The goal is the thickness of a film with (110) faces at which FeRu2Pb (Heusler) has a net spin moment per atom of 0.893 μB, to within 0.010 μB. Each run uses PBEsol in GPAW 26.7.0. Calculations can be done for 4.4, 6.6, 8.8 and 11 Å and for no other setting.

We start at 11 Å and get 0.952 μB. The value from the first run is too high. That run used an extreme setting, so every remaining setting lies on one side. We try 6.6 Å next and get 0.859 μB. Since the target falls between the values at 6.6 Å and 11 Å, 8.8 Å comes next. This gives 0.887 μB. This is within the tolerance. The search ends.

The runs, in the order they were carried out, are collected here.

| thickness (Å) | net moment per atom (μB) |
|---|---|
| 11 | 0.952 |
| 6.6 | 0.859 |
| 8.8 | 0.887 |